Matching a desired transverse speed of sound within crystals that contain zinc

Which of 9 crystals that contain zinc has a transverse speed of sound of 2.056 km/s, within 0.040 km/s? To answer this, the transverse speed of sound is calculated candidate by candidate at the WC level using GPAW.

The volume per atom of each candidate, known from earlier calculations, is listed below.

| candidate | volume per atom (Å³) |
|---|---|
| ZnO (rock salt) | 9.708 |
| NbZn3 (Cu3Au type) | 14.613 |
| VZn3 (Cu3Au type) | 13.385 |
| YZn (CsCl type) | 21.755 |
| ZnTe (wurtzite) | 27.777 |
| LaZn (CsCl type) | 25.154 |
| HfZn (CsCl type) | 17.348 |
| ZrZn3 (Cu3Au type) | 16.087 |
| ZnTe (zinc blende) | 27.786 |

Among crystals that contain zinc, previous calculations show that a larger volume per atom generally accompanies a lower transverse speed of sound. The selection is informed by this correlation.

1. VZn3 is calculated first and gives 3.102 km/s.
2. The result is above the target, so ZnTe (zinc blende), with a larger volume per atom of 27.786 Å³, is calculated next and gives 2.056 km/s.

The target is reproduced within the tolerance, and this crystal is accordingly selected.